Here the biaxial strain in the (0001) plane is varied until the calculated in-plane stress of Mg2GeO4 (P-3m1) lies within 0.2 GPa of 2.0 GPa. All runs use PBE in GPAW. Calculations are limited to a fixed set of settings, namely -1, -0.5, +0.5 and +1 %.

The initial run is made at −0.5 % and returns −1.2 GPa.

It is known that more stretching needs more tensile stress. With the value so far too low, the workflow continues on the side this indicates and calculates +1 %, which yields 1.9 GPa. After two runs, the setting +1 % gives 1.9 GPa, close enough to 2.0 GPa to end the search.